Ru11Mo (R32), density. Want 12.479 g/cm³, within 0.006 g/cm³. Will scan strain along [1-100] under uniaxial stress. PET-OMAD-S calculations in UPET. Settings are limited to -1, -0.5, 0, +0.5 and +1 %. Other values cannot be run.

Started at +0.5 %. Result: 12.382 g/cm³. The result is too low. From physics, stretching a crystal usually lowers its density. So the search goes to -0.5 %. It gives 12.444 g/cm³. A line through the last two points hits the target near -1.06 %. Closest option is -1 %. Got 12.475 g/cm³. Close enough to 12.479 g/cm³. Search done after three runs.